At which biaxial strain in the (0001) plane does the mean nearest-neighbour distance of Hf3WMo2C3N3 (P31m) reach 2.1795 Å, within 0.0020 Å? MACE-MPA-0 calculations in MACE are used to find out. Runs are available only at -2, -1, 0, +1 and +2 %.

The search starts at +2 %, where the value is 2.2145 Å. The current value is too high, and stretching a crystal usually moves its atoms apart. This points to +1 % as the next setting. It gives 2.2058 Å. A linear estimate from the last two runs puts the target near -2.0 %. The closest setting available is -2 %, and it yields 2.1792 Å. This meets the target of 2.1795 Å within the allowed deviation. No further runs are needed.